Among 13 crystals of space group R-3m that contain carbon, one with a c-axis Drude plasma energy of 6.319 eV within 0.200 eV is searched for. Each candidate is calculated in turn with r2SCAN using the unnamed plane-wave code.

Values of volume per atom already calculated for the candidates are collected in the following table.

| candidate | volume per atom (Å³) |
|---|---|
| Hf3C2 | 14.90 |
| Sc2C | 17.72 |
| Ti2AlC | 13.93 |
| NbVC2 | 10.11 |
| Ti2AsC | 13.40 |
| TaSiC2 | 9.76 |
| ZrNbC2 | 12.08 |
| ZrTaC2 | 11.99 |
| TiNbC2 | 10.71 |
| TaNbC2 | 11.18 |
| Zr2C | 17.35 |
| TiAlC2 | 9.93 |
| ZrHfC2 | 12.78 |

In choosing among the candidates, use is made of the observation that, for crystals of space group R-3m that contain carbon, a larger volume per atom mostly goes with a lower c-axis Drude plasma energy. First, TiAlC2 is calculated. Its c-axis Drude plasma energy is 4.572 eV. The result is too low. TaSiC2, whose volume per atom is smaller at 9.76 Å³, follows and gives 6.348 eV. This matches 6.319 eV within the tolerance, so the search is concluded with this crystal.